The aim is to find the share of In replaced by Al that gives InAgSe2 (I-42d) a volume per atom of 25.5 Å³, to within 0.2 Å³. We run calculations with HSE06 in VASP 6.6.1 to find it. The runs are limited to 0, 25, 50, 75 and 100 %.

The first result, at 50 %, is 26.5 Å³. The result is too high. One run is not enough to show the direction. So we also run at 0 %, which gives 28.2 Å³. From the last two runs, a straight line puts the target near 79 %. We use 75 %, which is nearest. This gives 25.6 Å³. So the target of 25.5 Å³ is met within the tolerance. It took three runs.